For GaAlP2 (P3m1), the strain along [11-20] under uniaxial stress was sought at which the calculated uniaxial stress equals 0.85 GPa within 0.20 GPa. All runs used PET-OMat-S in UPET. At -1.5, -0.75, +0.75 and +1.5 %, and at no other setting, runs could be performed.

The first run, at -0.75 %, gives -0.96 GPa. The value obtained so far is too low. Since more stretching needs more tensile stress, the next run uses +1.5 %, which gives 1.82 GPa. Joining the last two runs by a straight line gives an estimate of about +0.71 %, and the closest setting that can be used, +0.75 %, gives 0.92 GPa. The result meets the target of 0.85 GPa within the tolerance, which ends the search.